Choosing the pressure that gives SiO2 (P3_221) a wanted minimum direct gap

This search concerns SiO2 (P3_221) and its minimum direct gap. The target is 6.63 eV, with a tolerance of 0.03 eV. The setting to vary is the pressure, and the runs use PBE in VASP 6.6.1. Runs can be carried out at 0, 5, 10 and 20 GPa and at no other settings.

At 0 GPa, the first run gives 5.97 eV. The first run was made at a setting at one end of the range, and its value was too low, so only settings on one side remain. The next run therefore uses 10 GPa, which gives 6.38 eV. By a linear estimate, the target lies at about 16.1 GPa. We take the nearest available setting, 20 GPa. The result is 6.63 eV. The result lies within the tolerance. The search took three runs in total.